Matching a target longitudinal speed of sound within crystals of space group R3 that contain oxygen

Among 10 crystals of space group R3 that contain oxygen, I want one whose longitudinal speed of sound is 5.8 km/s, within 0.1 km/s. I run PBE in the unnamed plane-wave code, one candidate after another.

The mean atomic mass is known in advance for all candidates:

```
candidate   mean atomic mass (u)
HfCd2SnO6                     62
Li2TaAsO6                     37
Li2TaPO6                      32
Ti2ZnGeO6                     33
YGa3O6                        39
Sc3InO6                       35
Lu2AlGaO6                     54
MgZnSiGeO6                    29
Cd2GeSnO6                     51
Li2TaSbO6                     41
```

My choice follows earlier results for crystals of space group R3 that contain oxygen, in which the longitudinal speed of sound is mostly lower where the mean atomic mass is higher. First candidate: Li2TaSbO6. Result: 6.5 km/s. The result is above the target, so the next pick has a higher mean atomic mass. That is Lu2AlGaO6, with 54 u, and it gives 5.5 km/s. The last two results, joined by a straight line, point to a mean atomic mass of about 50 u. I pick Cd2GeSnO6, at 51 u, and get 5.9 km/s. That matches 5.8 km/s, so the search ends here.